Which of 8 crystals of space group P6_3mc has a transverse speed of sound of 3.74 km/s, within 0.03 km/s, is determined by calculating the transverse speed of sound for one candidate at a time with r2SCAN in GPAW.

For each candidate, the volume per atom has been obtained in earlier calculations. The values are as follows.

```
candidate  volume per atom (Å³)
KSnSb                      36.5
ZnHgSe2                    26.0
SnC                        16.0
ZnHgS2                     22.6
KSnAs                      31.5
KSnP                       29.5
HgZnTe2                    31.8
NaSnSb                     31.8
```

Among crystals of space group P6_3mc, a larger volume per atom has mostly gone with a lower transverse speed of sound in earlier results. The choice of candidate is guided by this.

For KSnAs, the first candidate, a transverse speed of sound of 2.15 km/s is obtained.

As the last value lies below the target, SnC, with a smaller volume per atom of 16.0 Å³, follows. It yields 3.75 km/s.

The target of 3.74 km/s is met, so this is the crystal that was looked for.